Tuning the band gap of In2O3 (C2/m) by biaxial strain in the (100) plane

The question is which biaxial strain in the (100) plane gives In2O3 (C2/m) a band gap of 1.49 eV, allowing 0.01 eV. It is settled by r2SCAN+D4 calculations in VASP. The geometries used here come from an earlier relaxation with r2SCAN. Of all possible settings, only -2, -1, 0, +1 and +2 % are covered by calculations.

Starting at 0 % yields 1.51 eV. Since one run cannot show the direction, a second is made at −1 % after this high value. It returns 1.54 eV.

The last two runs, joined by a straight line, point to roughly +0.7 %. +1 % is the closest setting available and yields 1.49 eV. With that, the result lies within the tolerance, and the search stops after three runs.